### Selection from crystals that contain yttrium by band gap

Which of 14 crystals that contain yttrium has a band gap of 2.595 eV, within 0.100 eV, is examined here with LDA in GPAW, the band gap being calculated for one candidate at a time. The geometries used here had been obtained beforehand by relaxation with PBEsol. The following table gives the mean atomic mass of every candidate, which is known in advance.

| candidate | structure | mean atomic mass (u) |
|---|---|---|
| Lu2YAlO6 | R32 | 56.18 |
| Y2PCl3 | P4/mmm | 52.52 |
| YPt5 | P6/mmm | 177.38 |
| YScInN3 | P3m1 | 48.45 |
| Y2MnCoPb2 | P-4m2 | 117.68 |
| YScInN3 | I4mm | 48.45 |
| YFeNi3Cu | P-6m2 | 64.06 |
| LaYAl2O6 | I-42m | 37.78 |
| YTaGe2O8 | I-4m2 | 45.26 |
| LaYO3 | P3m1 | 55.16 |
| LuYAl2O6 | Fm-3m | 41.38 |
| LuYB8 | Pmc2_1 | 35.04 |
| YAl2GaO6 | Cm | 30.86 |
| RbYTeO | Pmm2 | 79.49 |

Earlier results indicate that, within crystals that contain yttrium, the band gap mostly falls as the mean atomic mass rises: those with a higher mean atomic mass have a smaller band gap. The search was directed on this basis.

The first candidate is LaYO3, for which a band gap of 3.961 eV is obtained. The value is too high, and RbYTeO, having a higher mean atomic mass of 79.49 u, is therefore examined. It gives 0.000 eV. The last two results, joined by a straight line, indicate a mean atomic mass of approximately 63.55 u. The candidate closest to this, YFeNi3Cu (64.06 u), gives 0.000 eV. To raise the result, a crystal with a lower mean atomic mass is selected: Lu2YAlO6 (56.18 u). Its calculation yields 2.656 eV. This crystal is therefore the one that was sought, and the search was concluded after four runs.